The aim here is to find the strain along [001] under uniaxial stress at which BN (Fmm2) has a minimum direct gap of 6.33 eV, within 0.01 eV, using G0W0@PBEsol calculations in VASP 6.6.1. The geometries used here were obtained from an earlier relaxation with rev-vdW-DF2. Calculations can be carried out only at -3, -2, -1 and 0 %, so any answer is restricted to these settings.

Starting at 0 % gives a value of 6.23 eV. With the first run at the limit of the range giving too low a value, the remaining settings all lie on one side of it. Of these, −2 % is taken next. The result is 6.30 eV.

The last two runs, joined by a straight line, point to about −2.9 %. Running at the nearest available setting, −3 %, gives 6.33 eV. This meets the target of 6.33 eV within the tolerance, which concludes the search.